Using PBEsol in GPAW 26.7.0, I searched for the biaxial strain in the (0001) plane at which the calculated band gap of Zn3SeS2 (P3m1) equals 1.497 eV to within 0.006 eV. Calculations can be carried out only at the following settings: -4.5, -3, -1.5 and 0 %.

The first run, at −1.5 %, gave 1.480 eV. The result is too low, but one point cannot show the direction of change, so I added a run at −4.5 %. This gave 1.305 eV. Since the result moved away from the target, I turned to the other side and calculated at 0 %, finding 1.496 eV. This lies within the tolerance around the target of 1.497 eV, so I ended the search after three runs.